The aim is to identify, among 13 crystals that contain nickel, a crystal with a maximum zone-centre phonon frequency without LO shift of 256.40 cm⁻¹ within 5.00 cm⁻¹, calculating the maximum zone-centre phonon frequency without LO shift of one candidate after another with PBEsol in the unnamed plane-wave code.

Earlier calculations have already provided the mean nearest-neighbour distance of every candidate, summarised in the table that follows.

| candidate | structure | mean nearest-neighbour distance (Å) |
|---|---|---|
| Al3NiIrRu | P3m1 | 2.52 |
| LuNi2 | cubic Laves | 2.60 |
| VCrNi8 | P4/m | 2.45 |
| Co2NiSi6 | P-3m1 | 2.28 |
| GaNi7P2 | I4/mmm | 2.27 |
| TaNiSi | half-Heusler | 2.43 |
| TiNiWMo | F-43m | 2.65 |
| Ni2Ru2SiGe | P4mm | 2.35 |
| TaAlNiRu | P4mm | 2.57 |
| CoNiS2 | R-3m | 2.12 |
| TaAl3Ni2 | P4/mmm | 2.53 |
| Al2Ni3Cu | P4/mmm | 2.45 |
| Al3Ni2Rh | P-3m1 | 2.50 |

Earlier results for crystals that contain nickel show that those with a larger mean nearest-neighbour distance mostly have a lower maximum zone-centre phonon frequency without LO shift, and this guides the choice of candidates.

The crystal GaNi7P2 comes first, and its maximum zone-centre phonon frequency without LO shift turns out to be 404.88 cm⁻¹.

Since the result lies above the target, the next candidate should have a larger mean nearest-neighbour distance. The crystal TiNiWMo, with 2.65 Å, gives 255.30 cm⁻¹.

The value is close enough to the target of 256.40 cm⁻¹, so the search ends with this crystal.